Goal: an in-plane stress of 10.070 GPa for ZrN (rock salt), within 2.000 GPa, by choosing the biaxial strain in the (001) plane. Method: PBEsol, run in the unnamed code. Runs are available only at -3, -1.5, +1.5 and +3 %.

At -3 %, the first run yields -23.747 GPa. At this point the value is too low. A known fact helps here: more stretching needs more tensile stress. It points the search toward -1.5 %. The value for -1.5 % is -10.765 GPa. By a linear estimate, the target lies at about +0.9 %. The nearest setting available is +1.5 %, which yields 8.999 GPa. The result is close enough to 10.070 GPa. The search is complete after three runs.